This entry searches for the biaxial strain in the (001) plane at which CuAg11Sn4 (Pm) has a volume per atom of 18.976 Å³, within 0.007 Å³. All runs use SevenNet-0 in SevenNet. Runs are available only at -3, -2, -1 and 0 %.

At 0 %, the first run gives 19.108 Å³.

The value is too high, and stretching a crystal usually gives it more volume. So -1 % comes next. It gives 19.035 Å³.

By a straight line through the last two results, the target lies near -1.8 %. So the next run is at -2 %. It gives 18.988 Å³.

The last step moved toward the target but stopped short. A run further on, at -3 %, gives 18.971 Å³.

That is close enough to 18.976 Å³. Search done after four runs.

Exactly 18.976 Å³ would lie at about -2.71 %, interpolated between runs.

The table below gives every run described above, in order.

| strain (%) | volume per atom (Å³) |
|---|---|
| 0 | 19.108 |
| -1 | 19.035 |
| -2 | 18.988 |
| -3 | 18.971 |